The number of layers at which MoSeS (P-3m1) reaches the wanted band gap

We looked for the number of layers that brings the band gap of MoSeS (P-3m1) to 1.68 eV, with a tolerance of 0.05 eV, using PBE+D3(BJ) in VASP. The runs were limited to 1, 2, 3 and 4 layers, so no other settings were available to us.

We started at 2 layers and got 0.85 eV. Since this is too low and we do not yet know which way the value changes, we also ran 1 layer, which gives 1.68 eV. This is close enough to 1.68 eV, and we are done after two runs.